# Solution: choosing one of the crystals of space group P4/nmm by its elastic constant C44

Here I look among 10 crystals of space group P4/nmm for one with an elastic constant C44 of 106 GPa within 3 GPa, calculating each candidate in turn with PBEsol in the unnamed plane-wave code.

The table below shows the mean nearest-neighbour distance for every candidate, taken from earlier calculations.

\begin{tabular}{lr}
\hline
candidate & mean nearest-neighbour distance (Å) \\
\hline
HfNbN & 2.169 \\
TiTa2N & 2.209 \\
LiMgAs & 2.611 \\
ThSbS & 2.859 \\
NbWC & 2.094 \\
ThSbSe & 2.995 \\
ThSb2 & 3.154 \\
NaZnP & 2.638 \\
ThSO & 2.565 \\
ThSbTe & 3.182 \\
\hline
\end{tabular}

In earlier results for crystals of space group P4/nmm, the elastic constant C44 is mostly lower when the mean nearest-neighbour distance is larger. This tells me which candidate to try.

I begin with ThSbSe and get an elastic constant C44 of 38 GPa. Too low. I move to a smaller mean nearest-neighbour distance and choose TiTa2N (2.209 Å), which gives 69 GPa. Since that falls short, I pick NbWC, with the smaller mean nearest-neighbour distance of 2.094 Å. Its result is 134 GPa. A straight line through the last two results puts the target at a mean nearest-neighbour distance of about 2.144 Å. Of the crystals left, HfNbN comes nearest (2.169 Å), and it gives 106 GPa. With this I have found the crystal for the target of 106 GPa after four runs.